This entry finds the pressure at which the mean nearest-neighbour distance of AlCuTe2 (P3m1) reaches 2.50 Å, within 0.01 Å. Calculations with PBEsol in VASP 6.6.1 supply each value. Runs are possible at 0, 2, 4 and 6 GPa only.

At 0 GPa, the first calculation gives 2.55 Å. The value so far is too high. Since pressure usually brings the atoms closer together, the search moves to 2 GPa, which gives 2.52 Å. By a linear estimate from the last two runs, the target lies at about 3.3 GPa. At the nearest setting, 4 GPa, the result is 2.50 Å. This result is close enough to 2.50 Å, and the search ends after three runs.